To identify, among 10 films with (100) faces, a crystal with an ionisation energy of 4.789 eV to within 0.100 eV, PBEsol calculations in GPAW are carried out for one candidate after another. The calculations start from structures that had been relaxed with LDA.

Earlier calculations give the band gap of each candidate, as listed in the table below.

```
candidate       crystal structure    film  band gap (eV)
Si2GeC(100)                Pmn2_1   8.4 Å           0.33
ZrTiO4(100)                 I-4m2   3.9 Å           3.55
PbClF(100)                 P4/nmm  10.0 Å           3.37
YBiTeO2(100)                 I4mm   7.8 Å           1.29
TiO2(100)                    C2/m  17.3 Å           2.74
GaTlSe2(100)               I4/mcm   3.9 Å           0.93
GaInSb2(100)               Pmn2_1   8.8 Å           0.98
Sc2SeS2(100)                I-4m2   7.6 Å           0.44
Li2HfO3(100)                 C2/m  18.7 Å           3.99
GaCu2BSe4(100)                I-4  13.3 Å           0.28
```

In earlier results for films with (100) faces, the band gaps and ionisation energies have mostly risen together, a larger band gap usually meaning a higher ionisation energy. The selection follows this pattern.

For Li2HfO3(100), the first crystal calculated, the ionisation energy is 6.021 eV. The value lies above the target, and TiO2(100), whose band gap of 2.74 eV is smaller, is tried next. The result is 7.525 eV. The calculation for TiO2(100) runs counter to the rule of thumb and takes the result further from the target. Clearly, the band gap is not the whole story, and the search continues. The next candidate, Si2GeC(100), has a smaller band gap, namely 0.33 eV, since the last result was too high. Its value is 4.778 eV. The target of 4.789 eV is reached by Si2GeC(100), at 4.778 eV, after three runs in all.